Picking one of the films that contain lead by its minimum direct gap

Which of 10 films that contain lead has a minimum direct gap of 2.423 eV, within 0.030 eV? We calculate the minimum direct gap with PBE in VASP, one candidate at a time.

Earlier calculations give the mean nearest-neighbour distance of each candidate. Here they are.

```json
[
  {"candidate": "SnPbTeSe(11-20)", "crystal structure": "R3m", "film": "4.5 Å", "mean nearest-neighbour distance (Å)": 2.85},
  {"candidate": "Pb3TeSe2(100)", "crystal structure": "Immm", "film": "8.9 Å", "mean nearest-neighbour distance (Å)": 2.92},
  {"candidate": "TiSnPb2O6(100)", "crystal structure": "I4/m", "film": "5.7 Å", "mean nearest-neighbour distance (Å)": 1.99},
  {"candidate": "K2Pb2SbP(11-20)", "crystal structure": "P3m1", "film": "4.4 Å", "mean nearest-neighbour distance (Å)": 2.93},
  {"candidate": "SnPb4S5(11-20)", "crystal structure": "R-3m", "film": "4.2 Å", "mean nearest-neighbour distance (Å)": 2.70},
  {"candidate": "PbSe(001)", "crystal structure": "rock salt", "film": "18.6 Å", "mean nearest-neighbour distance (Å)": 2.94},
  {"candidate": "Pb5Se4S(010)", "crystal structure": "Immm", "film": "6.2 Å", "mean nearest-neighbour distance (Å)": 2.81},
  {"candidate": "Pb2O3(010)", "crystal structure": "P2_1/c", "film": "5.8 Å", "mean nearest-neighbour distance (Å)": 2.15},
  {"candidate": "SnPb4Se5(11-20)", "crystal structure": "R-3m", "film": "8.7 Å", "mean nearest-neighbour distance (Å)": 2.86},
  {"candidate": "MgBe2Pb2S5(100)", "crystal structure": "C2/m", "film": "12.9 Å", "mean nearest-neighbour distance (Å)": 2.29}
]
```

Earlier results for films that contain lead link the two properties the opposite way: a larger mean nearest-neighbour distance mostly comes with a smaller minimum direct gap. This holds for films that contain lead, and we use it to guide the choice.

Our first calculation is for MgBe2Pb2S5(100). It gives 1.538 eV. We are below the target. So we look for a smaller mean nearest-neighbour distance. TiSnPb2O6(100), at 1.99 Å, gives 2.431 eV. It meets the target within the tolerance. We have found our crystal.